## Screening crystals that contain phosphorus for a set band gap

We search 14 crystals that contain phosphorus for a band gap of 2.4 eV, allowing 0.1 eV either way. One candidate at a time, the band gap is calculated with PBE+D3(BJ) in VASP. All calculations start from crystal structures relaxed with PBE.

We already know the mean atomic mass of all candidates, as the following table shows.

\begin{tabular}{lr}
\hline
candidate & mean atomic mass (u) \\
\hline
AsPO5 (Cc) & 26.6 \\
Li3PSeS3 (Cm) & 28.4 \\
InBP2 (P3m1) & 46.9 \\
Li3PSe4 (I-42m) & 46.0 \\
Mg2Ge2AsP3 (C2) & 45.2 \\
Al4InAs2P3 (Cm) & 46.6 \\
Li3PS4 (I-42m) & 22.5 \\
GaIn2BP4 (Pm) & 54.3 \\
Al3InB2As4P2 (C2) & 48.3 \\
Mg2Ge2As3P (C2) & 56.2 \\
AlGaIn2P4 (P3m1) & 56.3 \\
MgGeAsP (I2\_12\_12\_1) & 50.7 \\
RbPH2O4 (Fdd2) & 22.8 \\
Li3PSe3S (Cm) & 40.1 \\
\hline
\end{tabular}

For crystals that contain phosphorus, earlier results point to an opposite trend: a higher mean atomic mass mostly means a smaller band gap. That trend guides our choice. The search opens with Mg2Ge2AsP3, whose calculated band gap is 1.3 eV. That is too low, so next we take a crystal with a lower mean atomic mass: Li3PSeS3, whose mean atomic mass is 28.4 u. It gives 2.4 eV. This is the crystal we were looking for.